To identify a crystal with a density of states near the Fermi level of 1.41 states/eV per atom (tolerance 0.07 states/eV per atom) among 11 films that contain scandium, PBEsol calculations were run in the unnamed plane-wave code for one candidate at a time.

For each candidate, the mean nearest-neighbour distance was already available from earlier calculations and is listed here.

| candidate | crystal structure | film | mean nearest-neighbour distance (Å) |
|---|---|---|---|
| Sc9In7Tl2Te18(10-10) | – | 11 Å, Tl at the surface | 2.873 |
| ScPd7As2(100) | I4/mmm | 6.0 Å | 2.515 |
| ScZr3Hf4Si8(001) | – | 12 Å, Sc at the surface | 2.544 |
| ScIn3C3(11-20) | P-6m2 | 7.6 Å | 2.075 |
| YSc(001) | – | 10 Å, Sc at the surface | 3.255 |
| Sc6In2O(111) | Fm-3m | 20.5 Å | 2.400 |
| Li5Sc2(110) | – | 11 Å, Sc at the surface | 3.023 |
| ScVSn2(100) | Pmn2_1 | 4.2 Å | 2.838 |
| La3Sc(100) | Imm2 | 7.2 Å | 3.339 |
| ScN(001) | rock salt | 13.4 Å | 2.191 |
| AcLaSc2(111) | – | 9 Å, Sc at the surface | 3.378 |

For films that contain scandium, previous results indicated that a larger mean nearest-neighbour distance was mostly accompanied by a higher density of states near the Fermi level. This trend was used to choose the next candidate.

Starting with ScVSn2(100), we obtained 0.97 states/eV per atom.

The value was below the target. A crystal with a larger mean nearest-neighbour distance, Li5Sc2(110) at 3.023 Å, was calculated next and yielded 1.20 states/eV per atom.

Fitting a straight line to the last two points gave a mean nearest-neighbour distance of roughly 3.192 Å for the target. The candidate nearest to this, YSc(001) (3.255 Å), gave 2.54 states/eV per atom.

No further candidate was calculated. Taken together, the results and the search rule indicated mean nearest-neighbour distance between 3.023 Å and 3.255 Å for the wanted crystal, yet no untried candidate had a value there. Of all the results, that of Li5Sc2(110) came closest, with 1.20 states/eV per atom.